This run series determines the biaxial strain in the (001) plane at which the volume per atom of Si7Ge (P-43m) reaches 19.56 Å³, within 0.04 Å³. Each run is an LDA calculation in VASP 6.6.1. Calculations are restricted to the settings -3.6, -2.4, -1.2 and 0 %.

A first calculation is made at 0 %. It returns 20.12 Å³. The value so far is too high. Since stretching a crystal usually gives it more volume, the next setting is taken from the side this points to. That setting is −2.4 %. It gives 19.54 Å³.

The result matches the target of 19.56 Å³ within the tolerance. No further runs are needed. The exact target of 19.56 Å³ corresponds to about −2.32 %, interpolated from the runs.